This section records a search among 13 crystals that contain tin for one with a transverse speed of sound of 2.632 km/s, with a tolerance of 0.070 km/s. Candidates are calculated one after another with PET-OMat-S using UPET 0.3.1. The following table lists the volume per atom of the candidates, drawn from calculations carried out earlier.

\begin{tabular}{lrr}
\hline
candidate & structure & volume per atom (Å³) \\
\hline
PbSnS2 & P4/mmm & 26.07 \\
SiGe2Sn & P-4m2 & 25.69 \\
ZnSn3S4 & Pm-3m & 23.16 \\
SnPb5Se3S3 & Cm & 28.23 \\
Si4GeSn & Imm2 & 23.20 \\
Sn3PbSe3S & P4/mmm & 27.72 \\
GeSnAsP & Cm & 22.00 \\
LaYRh6Sn4 & P6/mmm & 20.12 \\
CoCuSn2 & P-3m1 & 18.10 \\
Si4Ge2SnC3 & I-4m2 & 15.56 \\
Mg3Sn2PbSe6 & C2/m & 24.85 \\
ZnSn5Se5S & Pm & 29.48 \\
GeSn3C2 & P3m1 & 20.28 \\
\hline
\end{tabular}

For crystals that contain tin, previous results indicate that the volume per atom and the transverse speed of sound tend to move in opposite directions, a larger volume per atom mostly accompanying a lower transverse speed of sound. The next candidate is chosen with this in mind.

First, Mg3Sn2PbSe6 is calculated, giving a transverse speed of sound of 2.236 km/s. This is too low, so the next candidate has a smaller volume per atom: ZnSn3S4, with 23.16 Å³. It gives 2.294 km/s. That falls short, so the next candidate is GeSn3C2, with a smaller volume per atom of 20.28 Å³. The calculation gives 2.353 km/s. The value is too low. A crystal with a smaller volume per atom is taken next, LaYRh6Sn4 (20.12 Å³), and gives 2.613 km/s. This crystal matches the target within the tolerance and is the one sought.